### Screening crystals that contain lithium for a target elastic constant C11

MACE-MPA-0 calculations in MACE, one candidate at a time, seek an elastic constant C11 of 199.86 GPa (within 6.00 GPa) among 11 crystals that contain lithium.

The formation energy of each candidate is known from earlier calculations:

| candidate | structure | formation energy (eV/atom) |
|---|---|---|
| Li3Ag2BrCl4 | R3m | −1.348 |
| LiGaO2 | P4_12_12 | −2.155 |
| NaLiTa2O6 | R3 | −2.827 |
| NaLiTi4O8 | F-43m | −2.938 |
| LiPb2BiO6 | R3 | −1.244 |
| LiPd4Bi2P | P4/mmm | −0.259 |
| LiNbO3 | R3c | −2.641 |
| Rb2Li2Br2O | I4/mmm | −1.567 |
| BaLiPdH3 | P6_3/mmc | −0.469 |
| LiLu4AlTe8 | F-43m | −1.151 |
| LiPd | CsCl type | −0.426 |

Earlier results for crystals that contain lithium show that a higher formation energy mostly goes with a lower elastic constant C11. This guides the choice among the candidates.

Starting with Li3Ag2BrCl4 gives 29.15 GPa. Too low. Next is NaLiTa2O6, whose formation energy is lower at −2.827 eV/atom, giving 200.63 GPa. With the result inside the tolerance of the target, this crystal is the one sought. The search took two runs.